# Which share of Ti replaced by V brings the Poisson's ratio of TiN (rock salt) to its target value

Our aim was to locate the share of Ti replaced by V at which TiN (rock salt) has a Poisson's ratio of 0.2273, allowing a deviation of 0.0030, and we did this through a series of r2SCAN calculations in VASP. The calculations could only be carried out at 0, 25, 50 and 100 %, so the answer has to be read from these settings.

A first run at 25 % yielded 0.2327. Since the value was above the target and one run alone gave no indication of direction, we tried 0 % next and obtained 0.2256. This lies within the tolerance, so the search ended here after two runs. An interpolation between the runs puts the setting for exactly 0.2273 at roughly 6.0 %.